Searching crystals of space group Pm that contain selenium for a given density

This section looks for one among 11 crystals of space group Pm that contain selenium with a density of 5.73 g/cm³, within 0.10 g/cm³. Candidates are calculated one at a time with LDA in SIESTA 5.4.2.

The candidates and their known values of mean atomic mass are shown below.

| candidate | mean atomic mass (u) |
|---|---|
| In8Te3Se3S2 | 100.1 |
| Pt4TeSe6S | 117.8 |
| Sn4Te2SeS | 105.1 |
| Ga8Te3Se3S2 | 77.6 |
| Ga2In6Te3Se5 | 100.4 |
| Zn4SeS3 | 54.6 |
| GeSnSe2S2 | 68.9 |
| Al8Te3Se3S2 | 56.2 |
| ZrHfTe2SeS | 106.0 |
| ZrHfSe2S2 | 82.0 |
| Zn4TeSeS2 | 66.5 |

The choice is guided by earlier results. For crystals of space group Pm that contain selenium, those with a higher mean atomic mass mostly show a higher density.

The first calculation is for Sn4Te2SeS. Its density is 6.32 g/cm³.

The result is too high. The next candidate is In8Te3Se3S2, with a lower mean atomic mass of 100.1 u. It gives 5.66 g/cm³.

So this crystal meets the target of 5.73 g/cm³. The search stops.